At which biaxial strain in the (010) plane does the density of ZrMo5N6 (C2/m) reach 8.723 g/cm³, within 0.020 g/cm³? Calculations with PET-OMAD-S in UPET answer this. Only the settings 0, +1, +2 and +3 % are available for a run, and the search stays within them.

We start at +3 % and obtain 8.614 g/cm³. At this point the value is too low. The next run uses +2 %, because stretching a crystal usually lowers its density, and it gives 8.730 g/cm³. The result falls within the tolerance, which completes the search. An interpolation between the runs places exactly 8.723 g/cm³ at about +2.06 %.